For HfTiO4 (I-4m2), which biaxial strain in the (001) plane gives a band gap of 2.10 eV within 0.01 eV? Calculations with LDA in VASP 6.6.1 decide. Runs can be made only at 0, +0.8, +1.6 and +2.4 %.

The first run is at 0 % and gives 2.24 eV.

Since the first run already sat at an end of the range and came out too high, every remaining candidate lies on one side of it. Next: +1.6 %. Result: 2.10 eV. That meets the target of 2.10 eV within the tolerance, so no further run is needed.